### Which share of P replaced by As gives GaInP2 (Pmc2_1) the volume per atom I wanted

At what share of P replaced by As does GaInP2 (Pmc2_1) reach a volume per atom of 24.261 Å³, within 0.200 Å³? I worked it out with PBE calculations in VASP 6.6.1. Keep in mind that I can only compute at 0, 25, 50, 75 and 100 %.

My first run was at 0 %, which gives 23.513 Å³. A run at one limit of the range gave a value that is too low. The search can only move inward from there. Next comes 25 %, with a result of 24.235 Å³. This is close enough to 24.261 Å³, so no further runs were needed.